The band gap of Si3Ge4Sn (Pmm2) should come to 0.530 eV, within 0.006 eV. The question is which strain along [001] under uniaxial stress achieves this. Runs with GLLB-SC in GPAW are used to find out. The structures used here come from an earlier relaxation with r2SCAN. The search is limited to -1.5, -1, -0.5 and 0 %. Runs cannot be made at any other setting.

The opening run uses 0 %. It yields 0.546 eV. The first run used the setting at one end of the range. Its value was too high. Only settings on one side remain. The next run uses −0.5 %. It gives 0.518 eV. The search ends without a match. The results for −0.5 % and 0 % bracket 0.530 eV. No setting lies between them. Neither is close enough. The best is −0.5 %, which gives 0.518 eV. A line through both results crosses the target near −0.29 %.